The task is to find which of 8 films with (110) faces has an electron affinity of 2.74 eV, within 0.04 eV. The electron affinity is calculated for one candidate at a time, with LDA in CP2K. The table below shows the band gap for each candidate. These values come from earlier calculations.

```
candidate,crystal structure,film,band gap (eV)
PbSnS2(110),P4/mmm,11.8 Å,0.915
Mn2As2O7(110),C2/m,15.7 Å,0.460
BP(110),zinc blende,6.4 Å,0.498
Ga3AsN2(110),Cmc2_1,10.3 Å,1.196
CdGeAs2(110),I-42d,4.2 Å,1.006
SiGe2Sn(110),I-42d,"4.2 Å, H-capped",2.057
InAgSe2(110),I-42d,6.4 Å,1.149
MgZnO2(110),–,"8 Å, Zn at the surface",1.235
```

Among films with (110) faces, a larger band gap mostly goes with a smaller electron affinity. Earlier results show this. The choice of candidate follows from it. The opening candidate is BP(110), with a result of 5.37 eV. Too high. The next pick is SiGe2Sn(110), whose band gap is larger, at 2.057 eV. The result is 2.75 eV. This is the crystal sought. The search is complete.